The pressure at which the lattice parameter a of Cd2AsI (P-6m2) comes to 4.1353 Å, within 0.0030 Å, is sought. Calculations were performed with r2SCAN in VASP 6.6.1. No settings other than 0, 0.5, 1 and 2 GPa were considered in the calculations.

First, a run at 0 GPa is performed, giving 4.1662 Å. The next run used 0.5 GPa, which gave 4.1502 Å. This setting was chosen on the side indicated by physics, since pressure usually shortens the lattice parameters and the preceding value was too high. A linear estimate through the last two results gives about 0.97 GPa. The closest available setting, 1 GPa, is used next and yields 4.1360 Å. The deviation from the target is within the tolerance. The search was therefore closed.

The runs are summarized in the following table in the order in which they were made.

| pressure (GPa) | a (Å) |
|---|---|
| 0 | 4.1662 |
| 0.5 | 4.1502 |
| 1 | 4.1360 |